This search asks which of 11 films that contain carbon has an electron affinity of 2.1 eV, within 0.1 eV. We calculate the electron affinity with PBE in GPAW, one candidate at a time.

The following table lists the band gap for each candidate, taken from earlier calculations.

```
candidate         crystal structure             film  band gap (eV)
HfSiC2(11-20)                   R3m            9.9 Å           0.77
Si3Ge4C(11-20)                 P3m1            3.8 Å           0.53
Si5SnC6(10-10)                 P31m           14.3 Å           1.75
Si4GeC3(010)                     Cm            8.1 Å           0.54
SnC(11-20)                 wurtzite  5.4 Å, H-capped           2.93
TaGaC2(11-20)                   R3m            6.9 Å           0.63
Si2PbC3(100)                   Imm2            6.5 Å           0.31
Si3GeSnC3(11-20)               P3m1            3.4 Å           0.75
ZrCdSeC(11-20)                 P3m1            4.0 Å           1.16
K2PdC2(11-20)                 P-3m1            5.2 Å           0.96
NaC(110)                   I4_1/acd            7.2 Å           3.37
```

The search draws on a trend from earlier results: films that contain carbon with a larger band gap mostly have a smaller electron affinity.

Si3Ge4C(11-20) comes first and gives an electron affinity of 4.3 eV. Too high, so we choose Si5SnC6(10-10), whose band gap is larger at 1.75 eV. Its result is 4.1 eV. To bring the value down, the next candidate is NaC(110), with a larger band gap of 3.37 eV. It gives 1.5 eV. The last two results, joined by a straight line, point to a band gap of about 3.00 eV. Of the candidates left, SnC(11-20) lies closest with 2.93 eV. It gives 2.1 eV. With this result inside the tolerance, the search is complete.